# Finding the pressure at which Al3InAs4 (P2/m) reaches a target density

Calculations with PBEsol in VASP 6.6.1 are used to determine the pressure at which the density of Al3InAs4 (P2/m) equals 5.611 g/cm³, within a tolerance of 0.020 g/cm³. Calculations can be carried out only at the following settings: 0, 2.5, 5 and 7.5 GPa.

A first calculation is made at 0 GPa. The result is 5.309 g/cm³. Because the current value is too low and pressure raises the density, the setting is moved accordingly. The run at 5 GPa gives 5.602 g/cm³. Since this is within the tolerance, the search is complete.